The question was at which biaxial strain in the (010) plane the mean nearest-neighbour distance of Ni4SiGe3 (Pm) comes to 2.3495 Å, within 0.0007 Å. I answered it by calculations with MACE-MPA-0 in MACE. As it stands, we can compute results at 0, +1, +2 and +3 % and at no other settings.

The first run, at 0 %, gave 2.3352 Å. It is known that stretching a crystal usually moves its atoms apart. As the value was too low, the next run used +2 %, and the result was 2.3443 Å. The last two runs, joined by a straight line, suggest about +3.1 %. At +3 %, the nearest setting available, the result was 2.3491 Å. With this result the target is met within the tolerance, after three runs.